# Screening of single layers for a specified in-plane Young's modulus

Among 14 single layers, the crystal with an in-plane Young's modulus of 83.38 N/m, within 2.00 N/m, was searched for by calculating candidates individually with r2SCAN in the unnamed code. Earlier calculations provide the mean nearest-neighbour distance of each candidate. These are collected in the following table.

| candidate | mean nearest-neighbour distance (Å) |
|---|---|
| Ti3SnS8 | 2.452 |
| ZrSnP2Cl2 | 2.453 |
| CdBr2 | 2.794 |
| HfTeSe | 2.748 |
| PbSnS2 | 2.593 |
| SnS2 | 2.575 |
| Pb2BrN | 2.446 |
| Hf3SnS8 | 2.555 |
| ZrSe2 | 2.697 |
| GaInTe3 | 2.713 |
| SiSnSe2S2 | 2.439 |
| Zr3SnS8 | 2.573 |
| TiS3 | 2.245 |
| InSe | 2.651 |

In previous work on single layers, crystals with a larger mean nearest-neighbour distance were found for the most part to have a lower in-plane Young's modulus. This observation informed the order in which candidates were examined.

1. For the first candidate, InSe, the calculation gave 53.01 N/m.
2. To raise the value, a candidate with a smaller mean nearest-neighbour distance was selected. SiSnSe2S2, with 2.439 Å, gave 82.54 N/m.

As the value lies within the tolerance, this is the crystal sought, found after two runs.